The goal is an effective electron mass of 0.6 mₑ, within 0.1 mₑ, found among 9 crystals of three elements. The effective electron mass of each candidate is calculated in turn with PW91 in GPAW.

We have the minimum direct gap for all candidates from earlier calculations. They are listed here.

```
candidate  structure  minimum direct gap (eV)
Ba2SrO3        P-3m1                      2.5
Ga3As2P        I-4m2                      0.5
Al3SbAs2       I-4m2                      1.1
HfSnO4          Cmmm                      2.2
SrPbF4          R-3m                      5.0
HfGeO4          Cmmm                      1.4
LiCuCl2         R-3m                      2.0
K5AgTe3        P-62m                      1.2
Ga4As3P         P3m1                      0.4
```

The choice is guided by earlier results for crystals of three elements. There, crystals with a larger minimum direct gap mostly had a larger effective electron mass.

The first candidate is K5AgTe3. Its effective electron mass comes out at 0.3 mₑ. That is too low, so next is a crystal with a larger minimum direct gap. This is Ba2SrO3, at 2.5 eV, and it gives 0.5 mₑ. This is the one. No further candidates are needed.